This search finds the biaxial strain in the (0001) plane that gives AlInAsP (R3m) a density of 4.398 g/cm³, within 0.009 g/cm³. Each run is a PBEsol+D3(BJ) calculation in VASP. No setting other than 0, +1, +2 and +3 % can be run.

A first calculation at +1 % returns 4.331 g/cm³.

It is known that stretching a crystal usually lowers its density. The value so far is too low, so the search continues with 0 %, which yields 4.392 g/cm³. This is within the tolerance, so the search ends.